**CoNi3 (Cu3Au type): finding the right share of Ni replaced by Pt for a target density**

Here's the question. At what share of Ni replaced by Pt does the density of CoNi3 (Cu3Au type) reach 13.689 g/cm³, within 1.000 g/cm³? We answer it with PET-OMat-S calculations in UPET 0.3.1. Runs are possible at 0, 16.7, 66.7, 83.3 and 100 %. That's the full list.

Start with 0 %. It comes out at 9.043 g/cm³. Too low at the extreme setting. So we can drop that end and look only the other way. 16.7 % is next. The result is 10.921 g/cm³.

Good direction. Not enough, though. We push on to 66.7 % and get 15.746 g/cm³. 16.7 % and 66.7 % are neighbours. The target of 13.689 g/cm³ lies between their results. Neither result is within the tolerance, though. The closest is 66.7 %, with 15.746 g/cm³. A straight line between the two reaches 13.689 g/cm³ at about 45 %.

Here are all the runs, in the order we made them.

| share replaced (%) | density (g/cm³) |
|---|---|
| 0 | 9.043 |
| 16.7 | 10.921 |
| 66.7 | 15.746 |